For Mn2Fe3Ni7 (Fmmm), the question is which share of Ni replaced by Ag brings the lattice parameter a to 5.091 Å within 0.004 Å. Calculations with SevenNet-0 in SevenNet were used to find out. The calculations were limited to the settings 0, 4.76, 7.14 and 14.29 %. Any answer therefore refers to one of these values rather than to a point in between.

A first run was made at 14.29 %, and the result is 5.147 Å. The first run used the setting at one end of the available range, and the value it gave was too high. This meant that only the settings on one side of it were left to try, so the next run used 4.76 %, which gave 5.093 Å. This is close enough to 5.091 Å to meet the tolerance, and so the search ended.